The question here is at which biaxial strain in the (001) plane the mean nearest-neighbour distance of BaCo2Bi2O (P4/mmm) reaches 2.5133 Å, within 0.0006 Å. Calculations with PBE in Quantum ESPRESSO 7.5 are used to answer it. Calculations are available only at the following settings: -2.25, -1.5, -0.75 and 0 %.

The search opens with a run at 0 %, which gives 2.5255 Å.

With the result too high, we can rely on a simple physical fact: stretching a crystal usually moves its atoms apart. The setting that this suggests next is -1.5 %, and it gives 2.5169 Å.

Drawing a straight line through the two most recent results, the target lies at roughly -2.13 %. At the nearest setting, -2.25 %, the result is 2.5134 Å.

This is close enough to 2.5133 Å to end the search, which took three runs in total.